Among 10 crystals that contain scandium, one is sought with a density of 3.19 g/cm³, within 0.10 g/cm³. Since each density must be calculated with PBEsol in VASP 6.6.1, the candidates are taken one by one. The mean atomic mass is already known for each candidate and is listed below.

| candidate | mean atomic mass (u) |
|---|---|
| BaScAlB2O7 (R3) | 28.57 |
| ScAuGe (P4_2/mmc) | 104.85 |
| ScMoC2 (P6_3/mmc) | 41.23 |
| Sc4AlGaN6 (P4/nmm) | 30.05 |
| YSc2N3 (C2/c) | 36.81 |
| Na2ScCuF6 (Fm-3m) | 26.85 |
| ScAs (rock salt) | 59.94 |
| Mg4Sc2NbVSb4 (C222) | 68.17 |
| Sc2AlSi2 (Immm) | 34.61 |
| Sc2AlN3 (I-4m2) | 26.49 |

For crystals that contain scandium, earlier results indicate that a higher mean atomic mass mostly goes with a higher density, and the choice of candidates is guided by this. For Mg4Sc2NbVSb4, taken first, the result is 5.40 g/cm³. Since the value lies above the target, Sc2AlSi2 follows, with its lower mean atomic mass of 34.61 u. It yields 3.34 g/cm³. A straight line through the last two results puts the target at a mean atomic mass of about 32.17 u. Of the remaining candidates, Sc4AlGaN6 comes nearest (30.05 u), and it gives 4.73 g/cm³. For Sc4AlGaN6, the value moved away from the target, contrary to the rule of thumb. Evidently the mean atomic mass does not decide the outcome alone, and the search goes on. Since the value lies above the target, Na2ScCuF6 follows, with its lower mean atomic mass of 26.85 u. It yields 3.16 g/cm³. Since this is within the tolerance, this crystal is the one that was looked for.